Take TiO2 (Pnma). We change its thickness of a film with (001) faces until the ionisation energy is 6.583 eV, within 0.003 eV. The calculations are PBE, done in GPAW. The catch is that runs exist for 4.5, 9.1, 13.6 and 18.1 Å and for nothing in between.

The search begins at 4.5 Å, which gives 6.351 eV. At the extreme setting used first, the computed value is too low. The remaining settings lie on a single side, and 13.6 Å is taken next. It gives 6.584 eV. That is close enough to the target. The search took two runs.